The question is at which biaxial strain in the (001) plane the mean nearest-neighbour distance of Ti3VSi8 (Amm2) reaches 2.446 Å, within 0.002 Å. Calculations with PET-OMat-S in UPET answer it. The set of accessible settings is limited to -2.4, -1.6, -0.8 and 0 %.

The search starts at 0 %. The result is 2.486 Å. The last result was too high. It follows from physics that stretching a crystal usually moves its atoms apart. The search accordingly proceeds to -1.6 %. The run gives 2.458 Å.

Drawing a straight line through the last two runs puts the target at about -2.29 %. The run is made at -2.4 %, as close as possible. It gives 2.445 Å. The condition is fulfilled. No further runs are needed.